The runs below seek the biaxial strain in the (0001) plane at which ZnSiN2 (R-3m) has a density of 5.88 g/cm³, within 0.02 g/cm³. All of them were carried out with PET-OMAD-S in UPET. The settings available for runs are -1.6, -0.8, 0, +0.8 and +1.6 %, and each run uses exactly one of them.

The initial run is made at 0 % and gives 5.93 g/cm³. The result up to here was too high. Given that stretching a crystal usually lowers its density, the appropriate next setting was +0.8 %, and it gave 5.85 g/cm³. No setting met the tolerance. 0 % and +0.8 % are neighbouring settings whose results lie on either side of the target of 5.88 g/cm³, but neither comes close enough. The closer of the two is +0.8 %, with 5.85 g/cm³, and a straight line between the two results reaches the target at about +0.50 %.